Which of 12 films with (10-10) faces reaches a surface energy of 1.22 J/m², within 0.07 J/m²? We answer by computing candidates in turn with PBE in CP2K 2026.2.

Known values of the mean nearest-neighbour distance, from earlier calculations, are listed for each candidate in the table.

```
candidate     crystal structure    film  mean nearest-neighbour distance (Å)
CdTe(10-10)            wurtzite   4.0 Å                                2.805
AlNi(10-10)                R-3m   3.9 Å                                2.406
NbN(10-10)            NiAs type   5.2 Å                                2.137
TiWN2(10-10)              P-3m1   7.3 Å                                2.083
PtTe2(10-10)          CdI2 type   7.0 Å                                2.702
Al(10-10)                   hcp   7.4 Å                                2.842
AlN(10-10)             P6_3/mmc   8.6 Å                                1.891
Pt(10-10)                   hcp   7.2 Å                                2.751
PdTe2(10-10)          CdI2 type  14.1 Å                                2.715
HgSe(10-10)              P3_221   4.9 Å                                2.634
WN(10-10)             NiAs type   9.8 Å                                2.150
HfN(10-10)            NiAs type   5.5 Å                                2.172
```

Earlier results for films with (10-10) faces show that a larger mean nearest-neighbour distance mostly goes with a lower surface energy. This trend guides the choice of candidates. The first candidate is HfN(10-10). Its surface energy comes out as 1.99 J/m². Since the value is above the target, we try HgSe(10-10), with a larger mean nearest-neighbour distance of 2.634 Å. This gives 0.34 J/m². A straight line through the last two results puts the target at a mean nearest-neighbour distance of about 2.388 Å. Among the remaining candidates, AlNi(10-10) comes nearest, at 2.406 Å. It gives 1.61 J/m². The search ends without a match. The results so far and the search rule place the wanted crystal at a mean nearest-neighbour distance between 2.406 Å and 2.634 Å. No untried candidate has a mean nearest-neighbour distance in that range. The closest result was that of AlNi(10-10), at 1.61 J/m².